Selecting from crystals that contain scandium by minimum direct gap

Among 11 crystals that contain scandium, the search is for one with a minimum direct gap of 0.97 eV within 0.10 eV, using LDA calculations in CP2K 2026.2, one candidate at a time. The table below lists the mean nearest-neighbour distance for each candidate, taken from earlier calculations.

```
candidate   structure  mean nearest-neighbour distance (Å)
Sc2Ge2Se5       P-3m1                                2.670
CuScO2       P6_3/mmc                                1.878
Sc2Al2GaP5       Imm2                                2.383
Sc2InN3          P3m1                                2.081
ScBi2SbSe6        R3m                                2.786
ScAlInN3         Imm2                                2.107
ScIn3N4            Pc                                2.109
Sc2O3            R-3c                                2.039
Sc2AlGaO6          R3                                1.922
Sc2Al2GaN5        R3m                                1.930
ScAlN2          P-4m2                                1.950
```

For crystals that contain scandium, earlier results point to a link: a larger mean nearest-neighbour distance usually comes with a smaller minimum direct gap. The search uses this as a guide.

First in line is Sc2O3, whose minimum direct gap is 4.28 eV. The value lies above the target, so the search turns to a larger mean nearest-neighbour distance and takes ScBi2SbSe6, at 2.786 Å. This gives 0.35 eV. A straight line through the last two results puts the target at a mean nearest-neighbour distance of about 2.668 Å. Of those left, Sc2Ge2Se5 comes nearest (2.670 Å), and it gives 0.67 eV. Since the result is below the target, the next candidate has a smaller mean nearest-neighbour distance. The choice is ScIn3N4 (2.109 Å), which gives 0.94 eV. That value lies close enough to 0.97 eV, and this crystal ends the search after four runs.